Setting the minimum direct gap of Rb4PdPtC4 (P-3m1) through the choice of biaxial strain in the (0001) plane

At which biaxial strain in the (0001) plane does the minimum direct gap of Rb4PdPtC4 (P-3m1) come to 1.211 eV, within 0.010 eV? This is determined with LDA in GPAW. All crystal structures were relaxed beforehand with PBEsol. Calculations are available only at -3, -1.5, 0, +1.5 and +3 %.

A first run at -3 % gives 1.365 eV.

The first run, at the limit of the available settings, gave too high a value. Only the settings on one side are left, and -1.5 % is tried next: 1.311 eV.

From a straight line through the last two results, the target lies at about +1.3 %. We run at +1.5 %, the nearest setting available, and obtain 1.211 eV.

The target of 1.211 eV is thus met within tolerance, after three runs.